CsGaO2 (Fd-3m): setting the volume per atom by pressure

The task for CsGaO2 (Fd-3m) is to find the pressure that brings its volume per atom to 17.6 Å³, within 0.1 Å³, using r2SCAN calculations in VASP. Available settings for the runs: 0, 5, 10 and 15 GPa, and no others.

First run at 10 GPa: 17.1 Å³. With the value too low and the fact that pressure lowers the volume per atom, 0 GPa is the next setting to run. It yields 18.7 Å³. The target should fall at about 6.9 GPa, going by a straight line through the last two runs. 5 GPa is the nearest available choice and gives 17.8 Å³. Closing this search with no hit. Best result is 17.8 Å³ from 5 GPa. The target, 17.6 Å³, falls between the results for the adjacent settings 5 GPa and 10 GPa, and a straight line between them would reach it near 6.4 GPa.